**The biaxial strain in the (100) plane at which GaInCu2O4 (Pnnm) reaches a target density**

The question here is which biaxial strain in the (100) plane sets the density of GaInCu2O4 (Pnnm) to 5.731 g/cm³, within 0.010 g/cm³, and we answer it with BLYP calculations in SIESTA. Calculations are possible at -1, 0, +1 and +2 % and at no intermediate or further settings.

At +1 %, the first run yields 5.701 g/cm³. So far the result is too low, and stretching a crystal usually lowers its density. The search therefore continues with 0 % and obtains 5.768 g/cm³. The search ends without a match. Between 0 % and +1 % the results pass 5.731 g/cm³, but neither is close enough. The best of them is +1 %, which gives 5.701 g/cm³. Interpolating linearly between the two results gives roughly +0.6 % for the target.